For MnAs (Pnma), the biaxial strain in the (001) plane is sought at which the maximum atomic spin moment equals 1.912 μB within 0.006 μB. All runs use LDA in CP2K. All structures were first relaxed with PBEsol. Runs exist for -1.5, -1, -0.5 and 0 % only.

The search begins at 0 %, with a result of 1.952 μB.

Too high a value at the very first setting, which lies at one end of the range, leaves settings on one side only. Of these, -0.5 % is tried next and gives 1.911 μB. That result meets the target of 1.912 μB within the tolerance, so no further runs are needed.